The aim is to find the biaxial strain in the (001) plane at which NaTaO3 (cubic perovskite) has a band gap of 2.167 eV, within 0.008 eV. Each run is a PBEsol calculation in GPAW 26.7.0. The structures come from an earlier relaxation with LDA. Only 0, +1, +2 and +3 % are possible as settings for the runs.

Starting at 0 %, the calculation gives 2.271 eV. The result of the first run, taken at an end of the available settings, is too high. This leaves the settings on one side only. With +1 %, the calculation gives 2.217 eV. A straight line through the last two runs reaches the target at about +1.9 %. The nearest available setting is +2 %, which gives 2.162 eV. This is within the tolerance, and the search ends after three runs.